This section searches for the strain along [001] under uniaxial stress at which NiPt (P2) has a density of 15.71 g/cm³, within 0.01 g/cm³. The runs use PBE in VASP 6.6.1. No values are stored for settings other than -1.6, -0.8, 0, +0.8 and +1.6 %.

Starting at 0 % gives a value of 15.62 g/cm³. The value so far is too low. Since stretching a crystal usually lowers its density, the next run uses -0.8 %, which gives 15.67 g/cm³.

A linear estimate from the previous two runs gives about -1.44 %. Next comes -1.6 %, the nearest available setting, with 15.72 g/cm³. Since this lies within the tolerance of the target, no further runs are needed.